At which biaxial strain in the (010) plane does the volume per atom of NiRuGe2 (Pmn2_1) come to 13.91 Å³, within 0.02 Å³? We find out with PBEsol in VASP. Our data set gives results at -3, -2, -1 and 0 % only.

At -3 % the calculation gives 13.58 Å³. Our current result is too low. Because stretching a crystal usually gives it more volume, we choose -1 % next. That run gives 13.79 Å³. The last two runs give a linear estimate of about +0.1 %. We choose 0 %, the closest setting, and find 13.92 Å³. The result is within the tolerance, so no further run is needed.